## How the strain normal to the plane of W4TeSe7 (Cm) depends on biaxial strain in the (100) plane: status of the search

The question for W4TeSe7 (Cm) is at which biaxial strain in the (100) plane its strain normal to the plane reaches 1.072 %, within 0.100 %. I am answering it with PBE+D3(BJ) calculations in VASP. I can only run calculations at the following settings: -2.4, -1.2, +1.2 and +2.4 %.

I started at −1.2 %, which gives 0.497 %. The value so far was too low. Since a crystal that is stretched in a plane usually gets thinner across it, I moved to −2.4 %, on the side this points to, and obtained 1.003 %. This meets the target within the tolerance, so I concluded the search after two runs.